## Al2GaSb2As (Imm2): finding the pressure that gives a target change in volume per atom

We sought the pressure at which the change in volume per atom of Al2GaSb2As (Imm2) reaches -2.4 %, within 0.3 %. The change in volume per atom was calculated with PBEsol in VASP. Only 1.5, 3, 4.5 and 6 GPa are available as settings for the runs.

Starting at 4.5 GPa, we obtain -6.5 %. The value falls short of the target. A second run at 3 GPa gives -4.6 %. A straight line through the last two runs reaches the target at about 1.3 GPa. The nearest available setting is 1.5 GPa, which gives -2.4 %. The target was -2.4 %, and this result is within the tolerance. The search ended after three runs.